## Cu (fcc): thickness of a film with (001) faces required for a target mean nearest-neighbour distance

Runs with PBEsol in VASP are used to locate the thickness of a film with (001) faces at which the mean nearest-neighbour distance of Cu (fcc) equals 2.501 Å, within 0.001 Å. The calculations can be done at 3.6, 7.1, 10.7 and 14.3 Å and at no other settings.

Run 1, at 14.3 Å, gives 2.504 Å. The starting setting was the end of the available range, and its value was too high. The search can move in one direction only. Next: 7.1 Å, giving 2.491 Å. Between 7.1 Å and 14.3 Å: next setting 10.7 Å, result 2.501 Å. That meets the target 2.501 Å within tolerance. Search stopped after three runs.